The goal is a density of 6.82 g/cm³ for NbP (I4_1md), give or take 0.02 g/cm³. The question is what biaxial strain in the (110) plane gets there. We use PBEsol calculations in GPAW 26.7.0 to find out. Runs were possible at a fixed set of settings only. These were -3, -2, -1 and 0 %.

The first run is at −3 %. It gives 6.94 g/cm³. It is known that stretching a crystal usually lowers its density. With the value too high, the search turns to −2 %. The result there is 6.83 g/cm³. That is within the tolerance, and the search ends.